## SnO (P4/nmm): finding the biaxial strain in the (001) plane that gives the wanted maximum zone-centre phonon frequency without LO shift

Target: a maximum zone-centre phonon frequency without LO shift of 462 cm⁻¹ for SnO (P4/nmm), within 1 cm⁻¹. To get there, the biaxial strain in the (001) plane is changed and each run is calculated in VASP 6.6.1 with r2SCAN+rVV10. We can set up runs at 0, +0.5, +1 and +1.5 % and at no other setting.

First run at 0 %: 479 cm⁻¹. With the first run at the end of the range and the result too high, the search can only go one way. +0.5 % comes next and gives 470 cm⁻¹. Straight-line estimate: +0.94 %. The run at +1 %, nearest to it, yields 461 cm⁻¹. Target reached, and the search ends after three runs.